## Tuning the minimum direct gap of GeSe (single layer) by biaxial strain in its plane

The question is: what biaxial strain in its plane brings the minimum direct gap of GeSe (single layer) to 0.99 eV, to within 0.01 eV? The calculations use PBEsol in GPAW 26.7.0. For this question, the set of allowed settings is fixed: 0, +0.75, +1.5 and +3 %.

We start at 0 %. The result is 0.86 eV. The result of the first run, made at the edge of the range of settings, was below the target. This leaves settings on one side only. Of these, +0.75 % is run next, with the result 0.93 eV. The linear estimate from the last two runs is about +1.39 %. At +1.5 %, the nearest available setting, the result is 0.99 eV. No further runs are needed, because this value is within the tolerance. In total, the search took three runs.

The table below lists all runs described above, in the order in which they were made.

```
strain (%)  minimum direct gap (eV)
0                              0.86
0.75                           0.93
1.5                            0.99
```